Finding the pressure at which KLaHf2O6 (Fm-3m) reached a chosen band gap

For KLaHf2O6 (Fm-3m), the pressure was varied to bring the band gap to 3.190 eV, within 0.010 eV. Each run was an r2SCAN calculation in the unnamed code. Calculations could be done only for the settings 0, 3, 6, 9 and 12 GPa, and no values between or beyond these were available.

The search began at 9 GPa, with a result of 3.397 eV.

The value was above the target. Since one run could not show the direction, a second run was made at 12 GPa, which gave 3.457 eV.

A straight line through the last two runs reached the target at about −1.3 GPa. The nearest available setting was 0 GPa, which gave 3.190 eV.

This result was close enough to the target of 3.190 eV, and the search was stopped after three runs.